Our target is a volume per atom of 27.137 Å³ for GaGe2SbTe5 (P3m1), within 0.020 Å³. We vary the biaxial strain in the (0001) plane and calculate each setting with LDA in CP2K. The answer has to come from a fixed set of settings, because runs are possible only at -0.5, 0, +0.5 and +1 %.

A first calculation at 0 % gives 27.028 Å³.
So far the result is too low. We know that stretching a crystal usually gives it more volume. This points us to +1 %, and the run there gives 27.247 Å³.
If we draw a straight line through the last two results, it hits the target near +0.50 %. At +0.5 %, the nearest setting, we obtain 27.139 Å³.
This result meets the target within the tolerance, and the search ends.